Biaxial strain in the (001) plane as a control on the density of HfTiN2 (Pmmn)

This section traces a search for the biaxial strain in the (001) plane at which the density of HfTiN2 (Pmmn) equals 9.97 g/cm³, within 0.02 g/cm³, based on PBE calculations performed in CP2K. Calculations are available only at the following settings: -1.5, -0.75, 0, +0.75 and +1.5 %.

A first calculation at +1.5 % gives a value of 9.65 g/cm³.
The current value is too low, and the physics offers a clear guide here: stretching a crystal usually lowers its density. Following this, the search turns to 0 %, where the value is 9.86 g/cm³.
A linear estimate from the last two results places the target near -0.79 %. We therefore run at -0.75 %, the closest available setting, and obtain 9.96 g/cm³.
That result is close enough to the target, so no further runs are needed. In total the search took three runs.